For Ba2TiSnO6 (P4/mmm), we look for the strain along [110] under uniaxial stress at which the band gap equals 1.73 eV within 0.01 eV. Each run uses PBEsol in VASP. Our calculations admit no settings other than 0, +1.5, +3 and +4.5 %.

At +4.5 %, the starting point, the calculation yields 1.71 eV.

With the first run at the outermost setting and its value too low, all remaining settings lie on a single side. The calculation therefore continues with +3 %, which yields 1.77 eV.

Between the neighbouring settings +3 % and +4.5 % the result passes the target of 1.73 eV, but neither of them lands within the tolerance. The nearest result belongs to +4.5 % and equals 1.71 eV. A straight line through both results meets the target at roughly +4.0 %.